We have 12 crystals that contain yttrium and want one with an elastic constant C12 of 80 GPa, allowing 5 GPa. Calculations with PBEsol in SIESTA are made for one candidate at a time. The mean nearest-neighbour distance of each candidate is known from earlier calculations and is listed below.

| candidate | mean nearest-neighbour distance (Å) |
|---|---|
| Cs2YAgI6 (Fm-3m) | 3.21 |
| YBi (rock salt) | 3.12 |
| Y2Se3 (P-3m1) | 2.83 |
| YScN2 (P4/mmm) | 2.34 |
| LuYO3 (P3m1) | 2.24 |
| YAlN2 (P4/mmm) | 2.28 |
| LiYTeSe (P3m1) | 2.88 |
| YAu (CsCl type) | 3.06 |
| YPdSb (half-Heusler) | 2.83 |
| YAlN2 (R-3m) | 2.21 |
| Y2C (R-3m) | 2.46 |
| YS (rock salt) | 2.73 |

We let earlier results for crystals that contain yttrium guide the choice. In those, a larger mean nearest-neighbour distance mostly came with a lower elastic constant C12.

The search opens with YS. Its elastic constant C12 is 24 GPa. The value lies below the target. Moving to a smaller mean nearest-neighbour distance, we calculate YAlN2 (P4/mmm), whose mean nearest-neighbour distance is 2.28 Å, and get 78 GPa. This value is within the tolerance, so this crystal is the one we wanted.